Here we search among 12 crystals that contain lanthanum for a crystal with a formation energy of −2.9045 eV/atom, give or take 0.1000 eV/atom. Each candidate is calculated separately with MACE-MPA-0 in MACE 0.3.16. The volume per atom of each candidate is already known from earlier calculations, and the table below lists it.

| candidate | structure | volume per atom (Å³) |
|---|---|---|
| La8SnPb5 | I-4 | 34.4 |
| La2YScO6 | P2_1/c | 14.5 |
| NaLiLa2Hf4O12 | P1 | 13.3 |
| SrLaTaZnO6 | F-43m | 13.2 |
| Ba3LaRu2O9 | P6_3/mmc | 15.8 |
| La3ScO6 | R3 | 17.8 |
| Ba3LaPb2 | Immm | 43.9 |
| LaTiNO2 | Pmma | 12.5 |
| La2MgCu2 | P4/mbm | 24.6 |
| LaScAlBiO6 | P4_2/m | 12.2 |
| LaSe | rock salt | 28.4 |
| LaClO | P4/nmm | 19.6 |

To choose among the candidates, we rely on earlier results for crystals that contain lanthanum. In those, a larger volume per atom has mostly been accompanied by a higher formation energy.

We begin with LaTiNO2, whose formation energy comes out as −2.7904 eV/atom.

This is too high, so we next try a crystal with a smaller volume per atom: LaScAlBiO6, whose volume per atom is 12.2 Å³. It gives −2.9216 eV/atom.

With this result we have found the crystal we were after, and no further calculations are needed. In total, the search for −2.9045 eV/atom took two runs.